Worked exercise: setting the mean nearest-neighbour distance of SiC (P6_3mc) through the biaxial strain in the (0001) plane

Task: find the biaxial strain in the (0001) plane that gave SiC (P6_3mc) a mean nearest-neighbour distance of 1.9111 Å, to within 0.0004 Å. The calculations were done with PBE in SIESTA 5.4.2. Calculations were limited to the settings 0, +0.5, +1 and +1.5 %.

Starting at 0 %, we found 1.9041 Å.

At this stage the value was too low. It is known that stretching a crystal usually moves its atoms apart. The search therefore continued with +0.5 %, and the result was 1.9090 Å.

The result had moved towards the target without reaching it, so +1 % was tried next, with 1.9110 Å as the result.

This was within the tolerance of the target, and the search ended after three runs.